Task: find the biaxial strain in its plane at which the maximum zone-centre phonon frequency without LO shift of PbSe (single layer) reaches 163.1 cm⁻¹, within 0.8 cm⁻¹. Each run calculates the maximum zone-centre phonon frequency without LO shift with PBEsol in VASP. Each run must use one of the following settings: -2, -1, 0, +1 and +2 %.

A first run at 0 % yields 171.2 cm⁻¹. The result lies above the target, and a single run gives no direction. The run at -2 % gives 162.9 cm⁻¹. The result lies within the tolerance of the target, and the search stops after two runs. Interpolation between the runs puts an exact 163.1 cm⁻¹ at about -1.95 %.